Tuning the density of HfTiSiGeO8 (I-4m2) by pressure

This search aimed to find the pressure that brings the density of HfTiSiGeO8 (I-4m2) to 6.10 g/cm³, within 0.03 g/cm³. All runs used PBEsol in VASP. Only the settings 0, 5, 10 and 20 GPa were available for the runs.

The first run, at 20 GPa, gave 6.34 g/cm³. Because pressure raises the density and the last result was too high, the next setting followed directly: 10 GPa. Its run gave 6.10 g/cm³. This was close enough to 6.10 g/cm³, which ended the search after two runs.